Using PBEsol in Quantum ESPRESSO 7.5, candidates from 12 crystals of two elements are calculated one after the other until one has a bulk modulus within 4.00 GPa of 54.36 GPa.

The table below collects the mean nearest-neighbour distance of each candidate, known from previous calculations.

```
candidate,mean nearest-neighbour distance (Å)
La2O3 (R-3),2.37
MgF2 (P6_3/mmc),1.92
Ti2Ni (antifluorite),2.50
RbNa5 (P-3m1),3.65
PdGe2 (fluorite),2.59
InSb (CsCl type),3.23
Hg2Ge (antifluorite),2.85
ZrAl3 (Cu3Au type),2.88
Al3Mo2 (I4/mmm),2.64
HgTe (rock salt),3.00
Al5Mo (P6_322),2.73
YB6 (Pm-3m),1.82
```

Earlier results for crystals of two elements show that those with a larger mean nearest-neighbour distance mostly have a lower bulk modulus. This guides the choice among the candidates.

Starting with RbNa5, the result is 4.88 GPa.

The result lies below the target, so the search moves to a smaller mean nearest-neighbour distance. InSb, at 3.23 Å, gives 54.72 GPa.

That matches the target within tolerance, and the search ends with this crystal.